Using VASP with PBE, we calculate the effective hole mass of 12 crystals that contain scandium, one at a time, looking for a value of 0.38 mₑ within 0.05 mₑ.

For each candidate the band gap is known from earlier work, and the values are shown below.

```
candidate	band gap (eV)
ScGa2InS6 (P-3m1)	0.335
Sc2Zn2O5 (P6_3/mmc)	2.459
YScO3 (P3m1)	3.579
Sc2AlN3 (C2/c)	0.559
Sc5Al3N8 (P2/m)	0.482
Sc5InN6 (P2/m)	0.537
ScTlTeSe (R3m)	0.456
Sc2GeSnTe5 (Cm)	0.463
Sc3AlIn2N6 (P3m1)	1.522
ScAl2GaSiO8 (Cm)	3.503
Sc2ZrHfO7 (Cmc2_1)	2.967
Sc2Ga3BN6 (Cm)	2.129
```

Earlier results for crystals that contain scandium show that those with a larger band gap mostly have a larger effective hole mass, and we use this to guide the choice.

Our first candidate, ScTlTeSe, gives 0.22 mₑ. Too low. A larger band gap should help, so Sc2AlN3 is next, with a band gap of 0.559 eV. It gives 0.41 mₑ. The target of 0.38 mₑ is met within the tolerance, so this is the crystal we wanted.